Finding the pressure that gives ZnO (wurtzite) the wanted elastic constant C44

The goal is an elastic constant C44 of 31 GPa for ZnO (wurtzite), with a tolerance of 1 GPa, and the setting we vary is the pressure. Each run is a PET-OMAD-S calculation in UPET 0.3.1. We can only run the calculation at a fixed set of settings, namely 0, 4, 8 and 12 GPa.

The first run, at 0 GPa, gives 34 GPa. So the opening run was at the edge of the range, and it gave too high a value. There is no room to go further out, which means every remaining candidate is on one side. We take 8 GPa next and get 28 GPa. If we draw a straight line through the last two runs, it reaches the target at about 4.0 GPa. The nearest setting we can use is 4 GPa, and that gives 31 GPa. So the result falls within the tolerance, and the search is finished after three runs.